We search 11 crystals that contain iridium for a density of 19.16 g/cm³, allowing a deviation of 0.20 g/cm³. The calculations, one candidate at a time, use SOGGA in VASP 6.6.1. Below you find the mean atomic mass of each candidate, taken as known before the search starts.

```
candidate     structure  mean atomic mass (u)
IrPb          NiAs type                   200
TiIr3        Cu3Au type                   156
V2Ir3Ru3           R-3m                   123
VIr3         Cu3Au type                   157
Al4GaIr5         P4/mmm                   114
Al4CoNi2Ir         Pmmm                    60
Ti2Co3PtIr2        C2/m                   107
Ir3Ru3W2          P-6m2                   156
Ti2Co3Ir3          R-3m                   106
IrGe               Pnma                   132
TaIr5              C2/m                   190
```

The choice of candidates is guided by earlier results for crystals that contain iridium, in which a higher mean atomic mass mostly comes with a higher density. As a first candidate we take Al4CoNi2Ir, which gives 8.22 g/cm³. Because the value is below the target, we look for a higher mean atomic mass and take TaIr5 (190 u). Its result is 21.94 g/cm³. A straight line through the last two results puts the target at a mean atomic mass of about 164 u. Of the candidates left, VIr3 is closest, at 157 u. It gives 19.22 g/cm³. That makes this crystal the one sought, and no further candidates need to be checked.